For ZnS (zinc blende), the share of Zn replaced by Hg that brings the lattice parameter a to 5.623 Å within 0.030 Å was sought through calculations with PBEsol in Quantum ESPRESSO 7.5. Results can be obtained at 0, 25, 50, 75 and 100 %, and at no other settings.

The first run, at 25 %, gave 5.481 Å. As the value was too low and the direction of change was not yet known, a second run was made at 50 %. It gave 5.612 Å. The value agrees with the target of 5.623 Å within the tolerance, and the search was therefore stopped after two runs.